For CuPt (P4/mmm), we seek the pressure that yields a volume per atom of 12.659 Å³ to within 0.030 Å³, by means of PBEsol calculations in VASP. The search is restricted to the discrete settings 0, 3, 6, 9 and 12 GPa.

A first run is performed at 3 GPa and gives 13.106 Å³. The result to date is too high. It is established that pressure lowers the volume per atom, so the search continues with 9 GPa, for which a value of 12.799 Å³ is obtained.

A straight line through the last two runs reaches the target at approximately 11.7 GPa. The nearest available setting, 12 GPa, gives 12.660 Å³. Agreement with 12.659 Å³ is thus achieved within the tolerance, concluding the search after three runs.